This section determines the volume per atom for which MgO (rock salt) attains a pressure of 9.0 GPa, to within 1.0 GPa, using RPBE calculations in the unnamed plane-wave code. It should be kept in mind that the runs are restricted to the settings 9.221, 9.374, 9.93 and 10.605 Å³.

At 9.221 Å³, the first run gives a value of 11.9 GPa. A smaller volume means a higher pressure, as is known from physics. With the current value too high, this fixes the side on which the next setting lies, and 9.374 Å³ was therefore run. Its result was 9.0 GPa. The value now agrees with the target of 9.0 GPa within the tolerance, and the search is complete after two runs.